Out of 12 crystals that contain indium, we want the one with a band gap of 1.22 eV, give or take 0.07 eV. Each candidate gets its own BLYP run in Quantum ESPRESSO. Structures first, then these numbers. The structures were relaxed with PBEsol. Here's the mean atomic mass of each candidate. That part is known already.

| candidate | structure | mean atomic mass (u) |
|---|---|---|
| Al2In3P5 | Cm | 55.3 |
| LiIn4F5 | R-3m | 56.1 |
| GaIn3O6 | R3 | 51.0 |
| InAuO2 | R-3m | 85.9 |
| GaInAsN | Pmm2 | 68.4 |
| Y3Al2InN6 | P3m1 | 43.3 |
| ScGa2In3N6 | Cm | 51.1 |
| Sc2Al3InN6 | P31m | 30.8 |
| GaInO3 | R3c | 46.5 |
| MgIn2GeN4 | I-4 | 47.8 |
| ScAl2In3N6 | Cm | 44.0 |
| NaInICl | P4/mmm | 75.0 |

Earlier results for crystals that contain indium show a pattern. Those with a higher mean atomic mass mostly have a smaller band gap. We use that to pick the next candidate.

1. Let's begin with LiIn4F5. We get 0.00 eV.
2. Below target. Next is Sc2Al3InN6, whose mean atomic mass is lower, at 30.8 u. We get 2.84 eV.
3. The straight line through the last two results hits the target near 45.2 u in mean atomic mass. Of the crystals left, ScAl2In3N6 is nearest, with 44.0 u. It comes out at 1.32 eV.
4. That's above the target. We go for a higher mean atomic mass: GaInO3, with 46.5 u. Result: 1.84 eV.
5. The rule of thumb didn't hold for GaInO3. Its result is further from the target. The mean atomic mass alone doesn't decide it. We carry on. Since that's too high, we look for a higher mean atomic mass. For Al2In3P5 the mean atomic mass is 55.3 u, and the result is 1.19 eV.

Good. This is the crystal we wanted.